Calculations with PBEsol in Quantum ESPRESSO are used to find the share of Cu replaced by Ag at which the volume per atom of Mg3Cu5 (C222) comes to 16.6 Å³, within 0.2 Å³. Only the settings 0, 40, 60, 80 and 100 % are available for runs.

The result of the first run, at 40 %, is 15.2 Å³.

With the result too low and only one point so far, a second run at 60 % is needed. It yields 15.9 Å³.

Following a straight line through the last two runs, the target lies near 80 %. The next run uses 80 %, the nearest setting, and gives 16.6 Å³.

This is within the tolerance of the target, so the search ends after three runs.